# Dependence of the surface energy of TiC (P6_3/mmc) on the thickness of a film with (0001) faces

Calculations with PBE, performed in SIESTA 5.4.2, are used to find the thickness of a film with (0001) faces at which TiC (P6_3/mmc) has a surface energy of 1.702 J/m², allowing a deviation of 0.006 J/m². Calculations are available only at the settings 4.3, 8.6, 12.9 and 17.2 Å.

The initial run is made at 12.9 Å and gives 1.822 J/m².

A second point is needed, as the value is too high but one run cannot show which way to go. At 4.3 Å, the result is 1.702 J/m². This meets the target of 1.702 J/m² within the tolerance, and the search concludes after two runs.